The aim is to find, among 8 crystals of space group P-6m2 that contain oxygen, one with a transverse speed of sound of 3.30 km/s, give or take 0.05 km/s. Candidates are calculated one by one with r2SCAN in the unnamed code.

Earlier calculations already give the mean nearest-neighbour distance of each candidate:

```json
[
  {"candidate": "ScAlIn2O6", "mean nearest-neighbour distance (Å)": 2.0011},
  {"candidate": "AlGaIn2O6", "mean nearest-neighbour distance (Å)": 1.9595},
  {"candidate": "ScAlBi2O6", "mean nearest-neighbour distance (Å)": 2.0464},
  {"candidate": "ScGaIn2O6", "mean nearest-neighbour distance (Å)": 2.0324},
  {"candidate": "LuGaIn2O6", "mean nearest-neighbour distance (Å)": 2.0646},
  {"candidate": "Al2InCuO4", "mean nearest-neighbour distance (Å)": 1.9390},
  {"candidate": "Sc2InCuO4", "mean nearest-neighbour distance (Å)": 2.0206},
  {"candidate": "BaSrO2", "mean nearest-neighbour distance (Å)": 2.6340}
]
```

Earlier results for crystals of space group P-6m2 that contain oxygen show that those with a larger mean nearest-neighbour distance mostly have a lower transverse speed of sound, which helps guide the choice.

The search opens with ScAlBi2O6, and the result is 2.62 km/s. That is too low, so a crystal with a smaller mean nearest-neighbour distance is next: Al2InCuO4, whose mean nearest-neighbour distance is 1.9390 Å. It gives 4.06 km/s. The last two results, taken on a straight line, suggest a mean nearest-neighbour distance of roughly 1.9957 Å. Nearest to that among the rest is ScAlIn2O6 (2.0011 Å), giving 3.69 km/s. Above target. Next is ScGaIn2O6, chosen for its larger mean nearest-neighbour distance (2.0324 Å), and it gives 3.45 km/s. The results so far, together with the search rule, narrow the wanted mean nearest-neighbour distance to between 2.0324 Å and 2.0464 Å. Unfortunately, no candidate left to try falls there, so the search ends here. The closest value we saw was 3.45 km/s, for ScGaIn2O6.